Which of 10 crystals that contain tungsten has a maximum zone-centre phonon frequency without LO shift of 226.10 cm⁻¹, within 30.00 cm⁻¹? The maximum zone-centre phonon frequency without LO shift is calculated for one candidate at a time, with PET-MAD-S 1.6 in UPET. The mean atomic mass is already known for each candidate and is listed below.

```
candidate  structure  mean atomic mass (u)
Ta2Nb2WC5       R-3m                 79.16
W4CS           I-4m2                129.91
AlGaWO6      P-42_1m                 41.84
TiWN            P31m                 81.90
W4Mo3           Fmm2                146.17
TiWO5           Amm2                 44.53
Li2WPbO6        P4/m                 50.09
W3MoO12         Amm2                 52.47
W2MoSe9         Cmmm                 97.86
CuIr2W        P4/mmm                157.96
```

The choice is guided by earlier results for crystals that contain tungsten, which show that those with a higher mean atomic mass mostly have a lower maximum zone-centre phonon frequency without LO shift. The first candidate is Li2WPbO6, and its maximum zone-centre phonon frequency without LO shift comes out as 883.19 cm⁻¹. The value is above the target, which points to a higher mean atomic mass. Accordingly, W4Mo3 (mean atomic mass 146.17 u) is calculated and gives 213.23 cm⁻¹. Since this is within the tolerance, this crystal is the one that was looked for.